It was to be determined which of 14 crystals that contain lanthanum has an effective hole mass of 0.857 mₑ within 0.040 mₑ. Candidates were calculated one after the other using VASP at the r2SCAN level. From earlier calculations, the following values of minimum direct gap are available for the candidates.

```
candidate  structure  minimum direct gap (eV)
LaHfNO2         Pmma                    1.703
NaLaHf2O6       Amm2                    4.497
LaMnSbO       P4/nmm                    1.049
LaMnAsO       P4/nmm                    1.255
LaLuO3          R-3c                    4.417
LaLuYScO6         R3                    4.416
LaZnPO          R-3m                    1.465
KLaGeO4       P4/nmm                    2.516
La3Au3As4      I-43d                    0.792
LaCuSO        P4/nmm                    1.964
LiLaNb2O7      I-4m2                    2.300
La2Ti2O7       Fd-3m                    3.290
NaLaZr2O6      I-42m                    4.274
LaMnBiO       P4/nmm                    0.948
```

Earlier results for crystals that contain lanthanum show that those with a larger minimum direct gap mostly have a larger effective hole mass. This is used to guide the choice of candidates.

1. The search was started with LaZnPO. Its effective hole mass was found to be 0.422 mₑ.
2. Since the last result was too low, a candidate with a larger minimum direct gap was taken. For KLaGeO4 (2.516 eV), 1.787 mₑ was obtained.
3. A linear estimate from the last two results placed the target at a minimum direct gap of about 1.800 eV. The nearest candidate left was LaHfNO2 (1.703 eV), which gave 0.637 mₑ.
4. A linear estimate from the last two results indicated a minimum direct gap of about 1.859 eV. The nearest remaining candidate, LaCuSO (1.964 eV), yielded 0.880 mₑ.

This crystal meets the tolerance and is recorded as the result of the search, which required four runs.